Goal for SrCeO3 (P3m1): find the biaxial strain in the (0001) plane that gives a mean nearest-neighbour distance of 2.300 Å, to within 0.001 Å. Runs are done in VASP at the PBE level. Calculations are limited to -3, -2, -1 and 0 %.

First run at -1 %: 2.304 Å. So far the value is too high. Known from physics: stretching a crystal usually moves its atoms apart. Next run uses -3 % and gives 2.296 Å. A straight line through the last two runs reaches the target at about -2.0 %. The nearest available setting is -2 %, which gives 2.300 Å. Close enough to 2.300 Å. Stopped after three runs.